The target is a Young's modulus of 37 GPa, with a tolerance of 8 GPa. We compute candidates from 12 crystals of four elements one after the other, using SevenNet-0+D3(BJ) in SevenNet.

Earlier calculations give the formation energy for every candidate, as the following table shows.

| candidate | structure | formation energy (eV/atom) |
|---|---|---|
| Ba3HfTi2O9 | Cmm2 | −3.3170 |
| TiSiN2O | Cc | −1.7722 |
| KNaNb2O6 | R3 | −2.4695 |
| Lu2AsPO8 | I-4m2 | −2.8289 |
| ScGa6InN8 | R-3m | −0.4043 |
| MgCdGe2As4 | I-4 | −0.1526 |
| MgCdHg2Te4 | Pm | −0.3393 |
| InSbTe2S | R3m | −0.3295 |
| AlInCu2O4 | P2/m | −1.5851 |
| Rb2KNb3O9 | P3m1 | −2.4864 |
| ZnGaTlO4 | R3m | −1.3923 |
| Al4SnPbO8 | Pm | −2.5620 |

Among crystals of four elements, a higher formation energy has mostly gone together with a lower Young's modulus in earlier results, and the search makes use of this.

The search opens with ScGa6InN8. Its Young's modulus is 223 GPa. To lower the result, we pick MgCdGe2As4, whose formation energy is higher at −0.1526 eV/atom. The calculation gives 37 GPa. With its value inside the tolerance around the target of 37 GPa, this crystal completes the search after two runs.